### On the biaxial strain in the (0001) plane required for a target volume per atom in TaAgN2 (R-3m)

Calculations with MACE-MPA-0 in MACE 0.3.16 serve to establish the biaxial strain in the (0001) plane at which TaAgN2 (R-3m) attains a volume per atom of 14.23 Å³, within 0.03 Å³. The available runs are restricted to the settings -1, 0, +1 and +2 %.

The initial run is made at 0 % and gives 13.83 Å³.

As the current value is too low and stretching a crystal usually gives it more volume, the search moves to +2 %. The result there is 14.23 Å³. With this result the target of 14.23 Å³ is met within the tolerance, and the search ends.